To identify which of 13 crystals that contain chlorine reaches a band gap of 1.249 eV, within 0.080 eV, the candidates are calculated in turn with rev-vdW-DF2 in CP2K. All calculations were performed on structures relaxed with PBE+D3(BJ). The mean atomic mass of each candidate is already known and is listed below.

```
candidate	structure	mean atomic mass (u)
ZrPtP2Cl2	Pm	70
AgBiPCl	Pmn2_1	96
Lu2PBrCl2	P2/m	89
In2PCl	R3m	74
Hf2PS2Cl	Pm	81
TaSbP2Cl2	P-6m2	73
ZrHfN2Cl2	C2/m	61
AlPd3Bi2Cl2	I-4m2	104
Al2PBrCl2	P2/m	39
HfTiN2Cl2	Pmm2	54
Sc2PBrCl2	P2/m	45
TaBi2SbCl2	P-6m2	132
TaSbAs2Cl2	P-6m2	87
```

Earlier results for crystals that contain chlorine indicate that a higher mean atomic mass mostly comes with a smaller band gap, and the candidates are chosen with this in mind. As the first candidate, TaSbP2Cl2 is calculated, and its band gap comes out as 0.000 eV. The value lies below the target. The next candidate, Sc2PBrCl2, has a lower mean atomic mass (45 u) and yields 1.242 eV. The crystal sought is thus found after two runs.